At which biaxial strain in the (100) plane does the volume per atom of WMo7 (P2/m) reach 15.939 Å³, within 0.020 Å³? Calculations with MACE-MPA-0 in MACE 0.3.16 are used to answer this question. Within this study, a crystal can be computed at -0.8, 0, +0.8 and +1.6 % only.

At 0 %, the starting point, the calculation returns 15.707 Å³.

It is well established that stretching a crystal usually gives it more volume. As the current result was too low, the setting +1.6 % was the sensible next choice, and it returned 15.934 Å³.

With this result inside the tolerance, the search is complete after two runs.